## Among crystals of space group Pm-3m, a crystal with the right Debye temperature

Among 12 crystals of space group Pm-3m, the search looks for one whose Debye temperature comes to 394.5 K, give or take 10.0 K, calculating candidates one by one with rigid-ion Morse in LAMMPS 22 Jul 2025.

Earlier calculations already provide the mean nearest-neighbour distance of each candidate, listed in the table below.

| candidate | mean nearest-neighbour distance (Å) |
|---|---|
| CaZn3O4 | 2.20 |
| SrMg3O4 | 2.29 |
| Ca3ZnO4 | 2.34 |
| BaMg3O4 | 2.37 |
| MgNi3O4 | 2.10 |
| Sr3MgO4 | 2.50 |
| Mg3ZnO4 | 2.11 |
| Ba3MgO4 | 2.66 |
| ZnNi3O4 | 2.09 |
| Ba7CaSn8O24 | 2.22 |
| MnZn3O4 | 2.12 |
| Sr3ZnO4 | 2.50 |

Among crystals of space group Pm-3m, the mean nearest-neighbour distance and the Debye temperature tend to move in opposite directions in earlier results, so a larger mean nearest-neighbour distance points to a lower Debye temperature. This helps decide where to look.

The first candidate is Ba7CaSn8O24, and its Debye temperature comes out at 496.9 K. That is too high, so the next candidate should have a larger mean nearest-neighbour distance: BaMg3O4, with 2.37 Å. It gives 497.4 K. The result for BaMg3O4 moved away from the target, against the rule of thumb, so the mean nearest-neighbour distance is evidently not all that counts. The search goes on. Since the value is above the target, the search moves to a crystal with a larger mean nearest-neighbour distance, namely Sr3ZnO4 (2.50 Å), which gives 393.7 K. That falls inside the tolerance, so this is the crystal the search set out to find.